# Selection of a crystal by density from crystals of space group Pmmm

Among 11 crystals of space group Pmmm, one with a density of 7.228 g/cm³, within 0.300 g/cm³, is sought. The density is calculated for one candidate after another with PBE in the unnamed code. For every candidate, the mean atomic mass is already available, as listed below.

| candidate | mean atomic mass (u) |
|---|---|
| Mn2AlGa | 52 |
| CoNiAuSn | 108 |
| Hf2TiNbSi4 | 76 |
| HfPdWSi | 124 |
| BaSrHfSnO6 | 62 |
| Fe2PdPt | 103 |
| YCd4SbS3O | 77 |
| TiV3O8 | 27 |
| Zn2NiPd | 74 |
| ZrVSi2 | 50 |
| Hf2Pb2N3F3 | 87 |

Earlier results for crystals of space group Pmmm show that a higher mean atomic mass mostly goes with a higher density. This is used to guide the choice.

For Hf2Pb2N3F3, taken first, the density is found to be 9.506 g/cm³. Since the target has been exceeded, BaSrHfSnO6 is chosen for its lower mean atomic mass of 62 u, and it gives 7.139 g/cm³. With this result, the search is concluded. This crystal meets the target.